How the lattice parameter b of AlTe (single layer) depends on share of Al replaced by Ga

At what share of Al replaced by Ga does the lattice parameter b of AlTe (single layer) come to 10.0368 Å, to within 0.0040 Å? I looked for it with PBEsol, run in GPAW. The settings available to me are 0, 25, 50, 75 and 100 %, and nothing in between.

The first run, at 50 %, gives 10.0480 Å. That is too high. One run doesn't show which way to go, so I made a second one at 25 %. It gives 10.1167 Å. The last step moved the result away from the target. 100 %, on the opposite side, gives 10.0200 Å. The target is bracketed by 50 % and 100 %. A run at 75 %, between the two, gives 10.0377 Å. This one is within the tolerance. The search is finished. By interpolation between the runs, 10.0368 Å falls at about 76.3 %.